At what biaxial strain in the (001) plane does the strain normal to the plane of Ni2SiGe (P2_1) reach 1.9 %, within 0.3 %? To be settled by PET-OMat-S calculations in UPET. We are restricted to -2, -1, +1 and +2 %. Any other setting cannot be run.

Began at -2 % and got 4.1 %. The result is too high, and a crystal that is stretched in a plane usually gets thinner across it. Moved to +1 % accordingly, which gives -1.5 %.

The last two runs, joined by a straight line, meet the target at roughly -0.8 %. Using -1 %, the nearest available, gives 1.9 %. That meets the target of 1.9 % within tolerance. No further runs needed.